**Matching a desired ionisation energy within a set of films that contain tellurium**

Which of 10 films that contain tellurium has an ionisation energy of 4.69 eV, within 0.04 eV? We answer this by calculating candidates one by one with MS2 in VASP 6.6.1. The geometries used here come from an earlier relaxation with PBEsol. The table below lists the band gap of each candidate, taken from earlier calculations.

\begin{tabular}{lrrr}
\hline
candidate & crystal structure & film & band gap (eV) \\
\hline
Cd3Te2Se(110) & – & 14 Å, Se at the surface & 1.3 \\
TeSe(100) & C2 & 16.7 Å & 0.3 \\
GePb4Te4Se(11-20) & R3m & 8.8 Å & 0.8 \\
InTe(101) & I4/mcm & 8.1 Å & 0.2 \\
LiSbTe2(11-20) & R-3m & 8.5 Å & 0.7 \\
Sb4Te5Se(010) & C2/m & 8.5 Å & 0.7 \\
CdTe(110) & – & 14 Å, Te at the surface & 1.5 \\
Cd3TeSe2(10-10) & – & 11 Å, Te at the surface & 1.0 \\
NaSbTe2(11-20) & R-3m & 10.9 Å & 0.6 \\
K4TeC4S3N4(010) & – & 13 Å, Te at the surface & 4.0 \\
\hline
\end{tabular}

Since earlier results for films that contain tellurium show that a larger band gap mostly goes with a higher ionisation energy, this trend serves as a guide in the search.

The search opens with NaSbTe2(11-20), whose ionisation energy is 4.56 eV. Since the result is too low, we move to Cd3TeSe2(10-10), whose band gap of 1.0 eV is larger. Its result is 5.19 eV. Since the result is too high, we move to LiSbTe2(11-20), whose band gap of 0.7 eV is smaller. Its result is 4.71 eV. This crystal is the one we were looking for, found after three runs.